The task is to find which of 12 crystals that contain zinc has a band gap of 2.55 eV, within 0.07 eV. The band gap is calculated one candidate at a time with PBEsol in GPAW. For the crystal structures, a relaxation with another method, PBE, was done first.

Before starting, we already had the mean atomic mass for all candidates, given in the following table.

\begin{tabular}{lr}
\hline
candidate & mean atomic mass (u) \\
\hline
Zn3Se2S (Imm2) & 64.4 \\
MgZnGa4O8 (F-43m) & 35.5 \\
ZnCdO2 (Pmc2\_1) & 52.4 \\
ZnPb2SeS2 (P3m1) & 103.8 \\
Zn3HgS4 (P3m1) & 65.6 \\
ZnHg2Se2S (Cm) & 109.4 \\
MgZn2CdTe2Se2 (Cmm2) & 85.1 \\
Mg4Zn4TeSe7 (Pm) & 64.9 \\
Zn5FeTe6 (P3m1) & 95.7 \\
MgZnO2 (Cm) & 30.4 \\
ZnCdHgSe3 (P3m1) & 102.5 \\
TaZnB4 (Pmmm) & 48.3 \\
\hline
\end{tabular}

Among crystals that contain zinc, a higher mean atomic mass has mostly gone with a smaller band gap in earlier results. I used that to guide the choice.

The search begins with ZnPb2SeS2. Its band gap is 0.68 eV. The value is too low. Going to a lower mean atomic mass leads to MgZnGa4O8 at 35.5 u, which gives 2.58 eV. This is close enough to the target of 2.55 eV, so the search ends here, after two runs.